# Reaching a target mean nearest-neighbour distance for Sr2MnGeO6 (P-3m1) by varying the pressure

Using MACE with MACE-MPA-0, we search for the pressure at which the mean nearest-neighbour distance of Sr2MnGeO6 (P-3m1) comes to 2.070 Å within 0.001 Å. Runs can be carried out at 0, 1.5, 3, 4.5 and 6 GPa but not in between or beyond these settings.

At 0 GPa, the starting point, the result is 2.096 Å. It is well established that pressure usually brings the atoms closer together. With the current value too high, the sensible next choice is 3 GPa, and it yields 2.082 Å. From a linear estimate based on the last two runs, the target lies at about 5.6 GPa. Running at 6 GPa, the nearest available setting, yields 2.070 Å. This is close enough to the target of 2.070 Å, within the tolerance, and the search ends after three runs.

The runs discussed so far are gathered below, listed in the sequence in which they were done.

```
pressure (GPa)  mean nearest-neighbour distance (Å)
0                                             2.096
3                                             2.082
6                                             2.070
```